The aim of this part of the work was to locate the strain along [1-100] under uniaxial stress for which the uniaxial stress of Ga2O3 (R-3c) equals −3.86 GPa within a tolerance of 0.40 GPa. The calculations were carried out with MACE-MPA-0 in MACE. Since runs are possible only at -1.5, -0.75, +0.75 and +1.5 %, the answer is restricted to these values.

At −0.75 %, the initial run gives −1.91 GPa.

It is known that more stretching needs more tensile stress. As the current result was too high, this pointed to −1.5 % as the next setting, and the run there gave −3.95 GPa.

This value lies within the tolerance, so the search was complete after two runs.

Interpolation between the existing runs indicates that exactly −3.86 GPa corresponds to a setting of about −1.467 %.